Finding the pressure that gives AlInCdTe4 (I-4) a chosen band gap

For AlInCdTe4 (I-4), we search for the pressure at which the band gap equals 1.002 eV within 0.020 eV. All runs use PBEsol in GPAW 26.7.0. Only 0, 1, 2 and 3 GPa are available as settings for the runs.

The first run, at 3 GPa, gives 0.955 eV.

The first run uses the extreme setting and gives a value that is too low. Only settings on one side remain, so the search moves to 2 GPa, which gives 1.032 eV.

Between the neighbouring settings 2 GPa and 3 GPa the result passes the target 1.002 eV, but neither run lands within the tolerance. Of the two, 2 GPa gives the closer value, 1.032 eV. Interpolating linearly, we place the target at roughly 2.4 GPa.